To find which of 11 single layers reaches an electron affinity of 1.96 eV (within 0.08 eV), candidates were run one by one with HSE06@PBE in GPAW. All geometries come from an earlier relaxation with LDA. For each candidate, the band gap is already known from earlier calculations:

```
candidate	band gap (eV)
AlN	4.1
BiSb3S6	1.2
MoS2	2.4
Mg4I3Br5	5.0
PbTe	1.4
Mg4I5Br3	4.7
SnTe	0.8
WMoS4	2.4
GeTe	0.9
SnSb2Te4	0.7
PbO	3.4
```

Earlier results for single layers show that those with a larger band gap mostly have a smaller electron affinity. This guides the choice of candidates. SnTe was calculated first and gives 3.11 eV. Next, MoS2, picked for its larger band gap of 2.4 eV because the last value was too high. It returns 3.65 eV. Against expectation, MoS2 lands further from the target. Band gap alone does not decide the outcome, and the search goes on. With the result too high, the search moves to Mg4I3Br5, whose band gap is 5.0 eV, a larger value. It yields 1.90 eV. Target of 1.96 eV met. This crystal is the one the search was after.